At which strain along [0001] under uniaxial stress does the volume per atom of Te (P3_121) reach 35.86 Å³, within 0.03 Å³? We answered this with calculations using HSE06 in VASP 6.6.1. Calculations are available only at -1.2, 0, +1.2 and +2.4 %, so the answer is limited to these settings.

At 0 %, the starting point, the result is 36.30 Å³. Since the value is too high and one run cannot tell which way to go, we checked +1.2 % as well and found 36.05 Å³. A linear estimate from the last two runs points to about +2.1 %. We used +2.4 %, as near to this as possible, and found 35.85 Å³. The target, 35.86 Å³, is thus reached within the tolerance after three runs, and the search ends.